Calculations with LDA in CP2K, done one candidate at a time, are used to find which of 11 crystals that contain arsenic has a volume per atom of 35.764 Å³ within 0.400 Å³.

For every candidate the mean atomic mass is already available:

```
candidate          mean atomic mass (u)
AlGaAsN (P222_1)                  46.41
Ga4Sb3As (P-43m)                  89.89
CsYNi4As4 (C2/m)                  75.63
Ga2AsP (Pmn2_1)                   61.34
Ga5SbAs2P2 (Imm2)                 68.22
Al5Sb3As2 (Imm2)                  65.00
AsI3 (P-31m)                     113.91
Al2AsP (P4/mmm)                   39.96
Al6Sb3As2P (Pm)                   59.00
Al2InBAs4 (P3m1)                  59.91
Al3Sb2As (P3m1)                   66.56
```

For crystals that contain arsenic, earlier results show that the volume per atom is mostly larger where the mean atomic mass is higher. This rule guides which candidate comes next.

Starting with Al6Sb3As2P gives 24.751 Å³.

The value is below the target. A candidate with a higher mean atomic mass, Ga4Sb3As at 89.89 u, gives 26.367 Å³.

Since the result falls short of the target, AsI3 follows, its mean atomic mass being higher at 113.91 u. The result is 35.610 Å³.

This is the crystal the search was looking for, found after three runs.